We searched for the share of Zn replaced by Mg that gave Zn4Cd4Te5Se3 (Pm) a band gap of 0.659 eV, within 0.010 eV. The calculations used PBEsol in VASP. Runs were possible only at 0, 25, 50, 75 and 100 %.

We started at 25 %. The result was 0.633 eV. That was too low. One run did not show which way to go, so we tried 0 %. It gave 0.533 eV. The last step went the wrong way. We crossed to the other side, to 50 %. It gave 0.662 eV. The result was close enough to the target of 0.659 eV. The search ended after three runs. The runs, interpolated, put exactly 0.659 eV at about 47.4 %.